Here we search for the biaxial strain in its plane that gives SnS2 (single layer) an ionisation energy of 7.04 eV, with a tolerance of 0.02 eV, by running r2SCAN calculations in GPAW 26.7.0. Runs are available at -2.4, -1.2, 0, +1.2 and +2.4 % and at no other settings.

We start at 0 % and get 7.13 eV. The value is above the target, but a single run does not show the direction. A second run at -2.4 % gives 6.92 eV. A straight line through the last two runs reaches the target at about -1.0 %. The nearest available setting is -1.2 %, which gives 7.03 eV. This lies within the tolerance, so we are done.

For reference, here are all the runs from this section, in the order they were carried out.

| strain (%) | ionisation energy (eV) |
|---|---|
| 0 | 7.13 |
| -2.4 | 6.92 |
| -1.2 | 7.03 |